# Finding the pressure that gives CuBr (zinc blende) a chosen density

We want to find the pressure at which CuBr (zinc blende) has a density of 5.44 g/cm³, with a tolerance of 0.01 g/cm³. To do this, we run PBEsol calculations in GPAW at several settings. Runs were not possible at arbitrary settings. We could use 0, 0.5, 1, 1.5 and 2 GPa and no others.

At 0 GPa, the starting point, the calculation yields 5.39 g/cm³. The result so far is too low. Since pressure raises the density, the next setting should lie on the side that corrects this, so we ran 0.5 GPa, which gave 5.44 g/cm³. That is close enough to the target of 5.44 g/cm³, and no further runs were needed. In total the search took two runs.